## Screening crystals of space group Pnma for a specified density

The density of 13 crystals of space group Pnma is calculated one candidate at a time, with PBEsol in VASP 6.6.1, until one reaches 6.8 g/cm³ within 0.4 g/cm³.

Each candidate is listed with its known mean atomic mass:

\begin{tabular}{lr}
\hline
candidate & mean atomic mass (u) \\
\hline
LaInO3 & 60.3 \\
TaIrSi & 133.8 \\
SrCaGe & 66.8 \\
AgAuS & 112.3 \\
Al2GeO5 & 25.8 \\
Ba2CdSe3 & 104.0 \\
CoWP & 91.2 \\
Pb3AsN & 142.1 \\
LaLuSe3 & 110.2 \\
Al2SnO5 & 31.6 \\
Li2HIO & 31.6 \\
LiO & 11.5 \\
Al2SiO5 & 20.3 \\
\hline
\end{tabular}

Among crystals of space group Pnma, those with a higher mean atomic mass have mostly had a higher density in earlier results, and the search uses this.

The search starts with CoWP, which gives 12.8 g/cm³.

Too high. Next is a crystal with a lower mean atomic mass: Al2GeO5, at 25.8 u. It gives 3.9 g/cm³.

Following a linear estimate, the target should lie at a mean atomic mass of about 47.1 u. No remaining crystal is closer to this than LaInO3, at 60.3 u. Its result is 7.2 g/cm³.

This meets the target within the tolerance, so the search ends here with this crystal.